This entry records a search for the biaxial strain in the (001) plane that brings the density of CoNiRuSi6 (Imm2) to 5.216 g/cm³, with a tolerance of 0.004 g/cm³. Each run uses PET-OMat-S in UPET. Calculations are available only at -1, -0.5, 0, +0.5 and +1 %.

A first run at +1 % yields 5.131 g/cm³.

At this stage the result is too low. It is known that stretching a crystal usually lowers its density, so the search moved to 0 %, which gave 5.168 g/cm³.

A linear estimate from the last two runs puts the target at roughly -1.30 %. The closest setting available is -1 %, and it gives 5.215 g/cm³.

The run at -1 % gives 5.215 g/cm³, which meets the target of 5.216 g/cm³. This took three runs in all.